Which pressure gives Ta3SeI7 (P6_3mc) a band gap of 1.858 eV, within 0.004 eV? Runs with PBE0@PBE in GPAW 26.7.0 settle it. The structures used here are PBE+D3(BJ) relaxations. Calculations can be done at 0, 2, 4 and 8 GPa and at no other setting.

The first run, at 8 GPa, gives 1.793 eV. Starting at the extreme setting left a value that is too low. Every remaining setting lies on one side. The next run uses 2 GPa and gives 1.858 eV. This meets the target of 1.858 eV within the tolerance, and the search ends after two runs.